The goal is a maximum zone-centre phonon frequency without LO shift of 807.29 cm⁻¹, with a tolerance of 20.00 cm⁻¹. We go through 10 crystals of space group Pm one at a time and calculate the maximum zone-centre phonon frequency without LO shift with PET-OMat-S in UPET 0.3.1. For each candidate, earlier calculations supply the mean nearest-neighbour distance, shown in the table that follows.

| candidate | mean nearest-neighbour distance (Å) |
|---|---|
| Ir4SiGe3 | 2.476 |
| Fe9NiPdPt | 2.500 |
| Si2Ge3SnN8 | 1.810 |
| Si4GeSn2C5 | 1.972 |
| Ni3PtGe4 | 2.398 |
| FeCo2NiB4 | 1.957 |
| Ti3VSi3Ge | 2.489 |
| ScVAlAs | 2.584 |
| Ni2Ir2Si3Ge | 2.364 |
| ZnBe2Al2Pd | 2.338 |

Earlier results for crystals of space group Pm show that those with a larger mean nearest-neighbour distance mostly have a lower maximum zone-centre phonon frequency without LO shift. This guides the choice of the next candidate. The search begins with Ti3VSi3Ge. Its maximum zone-centre phonon frequency without LO shift comes out at 443.97 cm⁻¹. To bring the result up toward the target, we choose a smaller mean nearest-neighbour distance: Si4GeSn2C5 with 1.972 Å, giving 798.17 cm⁻¹. This meets the target of 807.29 cm⁻¹, and the search stops after two runs.